We look for the biaxial strain in the (0001) plane at which Al2GaInO6 (R3) has a density of 5.426 g/cm³, within 0.009 g/cm³, and run PBE calculations in VASP to find it. We can run the calculations only at -0.8, 0, +0.8 and +1.6 %.

Our first run uses 0 % and returns 5.549 g/cm³. With the value too high, we turn to +1.6 %, because stretching a crystal usually lowers its density. This run gives 5.429 g/cm³. With this result inside the tolerance, the search is complete.